Among 9 crystals of three elements, we look for a band gap of 5.97 eV within 0.20 eV, running PBE0 calculations in the unnamed code for one candidate at a time.

The table shows the mean nearest-neighbour distance of every candidate, taken from earlier calculations.

| candidate | structure | mean nearest-neighbour distance (Å) |
|---|---|---|
| InAsF6 | R-3 | 1.90 |
| CaTiO3 | R-3 | 1.95 |
| HfTiO4 | I4_1md | 1.96 |
| ZnGeAs2 | I-42d | 2.45 |
| CaSnO3 | R-3 | 2.10 |
| Ga3AlAs4 | R3m | 2.46 |
| TiSnO4 | I-4m2 | 1.98 |
| ZnGeSb2 | I-42d | 2.65 |
| CaPbO3 | R-3 | 2.17 |

For crystals of three elements, earlier results show that the band gap mostly falls as the mean nearest-neighbour distance rises, with a larger mean nearest-neighbour distance giving a smaller band gap. This steers the search.

The first candidate is TiSnO4, and its band gap comes out at 4.78 eV. The result is too low, so we move to a crystal with a smaller mean nearest-neighbour distance: InAsF6, with 1.90 Å. It gives 6.02 eV. This crystal is the one the search looks for, so it ends here.